**Which shear strain between [0001] and [1-100] gives the target mean nearest-neighbour distance in HfTi2TaN4 (P3m1)**

Which shear strain between [0001] and [1-100] gives HfTi2TaN4 (P3m1) a mean nearest-neighbour distance of 2.104 Å, within 0.002 Å? This is found by calculation, with PET-OMAD-S in UPET 0.3.1. Calculations are limited to 0, +1.8, +3.6 and +5.4 %.

The search begins at 0 %, which gives 2.148 Å. The first run used the setting at one end of the range, and its value was too high. Only settings on one side remain, so +1.8 % is next. It gives 2.134 Å.

On a linear estimate the target lies at about +5.7 %. The nearest setting that can be used is +5.4 %. It gives 2.105 Å. The result is within the tolerance. The search is complete after three runs.